We sought, among 8 crystals of three elements, a crystal with an elastic constant C33 of 83 GPa to within 10 GPa. Candidates were calculated one after another with PET-MAD-S 1.6 using UPET 0.3.1.

Values of the mean nearest-neighbour distance from earlier calculations are collected for all candidates in the following table.

\begin{tabular}{lrr}
\hline
candidate & structure & mean nearest-neighbour distance (Å) \\
\hline
MgSnN2 & R3m & 2.04 \\
MgGeSe2 & P3m1 & 2.64 \\
Zr2HfN3 & P-3m1 & 2.27 \\
Al2CuAg & P3m1 & 2.64 \\
MoTeO6 & P4/mmm & 1.89 \\
AlInP2 & P-4m2 & 2.43 \\
Mg3Te2Se & P3m1 & 2.69 \\
AlB2As3 & I-4m2 & 2.17 \\
\hline
\end{tabular}

The choice of candidates was guided by earlier results for crystals of three elements, in which a larger mean nearest-neighbour distance mostly goes with a lower elastic constant C33.

We began with MgSnN2, for which the elastic constant C33 is 254 GPa. The value lies above the target. The next candidate, AlInP2, has a larger mean nearest-neighbour distance of 2.43 Å and gives 103 GPa. Since the result is too high, MgGeSe2, whose mean nearest-neighbour distance is larger at 2.64 Å, was calculated next, giving 85 GPa. The result lies within the tolerance, and this crystal is therefore the one sought.